**Finding the biaxial strain in the (10-10) plane that gives SrRu2O6 (P-31m) a chosen maximum zone-centre phonon frequency without LO shift**

For SrRu2O6 (P-31m), we need the biaxial strain in the (10-10) plane at which its maximum zone-centre phonon frequency without LO shift comes to 676 cm⁻¹ within 1 cm⁻¹. We find it with r2SCAN runs in VASP. We can run at -1.6, -0.8, 0, +0.8 and +1.6 % only.

We start at -0.8 % and obtain 672 cm⁻¹.
This lies below the target. A second run at +0.8 % sets the direction and gives 662 cm⁻¹.
The linear estimate from the last two runs is about -1.44 %. At -1.6 %, the nearest setting available, the result is 676 cm⁻¹.
Since this falls within the tolerance, no further run is needed.

For reference, all runs appear in the following table in order of execution.

```
strain (%)	max. phonon at Γ, no LO shift (cm⁻¹)
-0.8	672
0.8	662
-1.6	676
```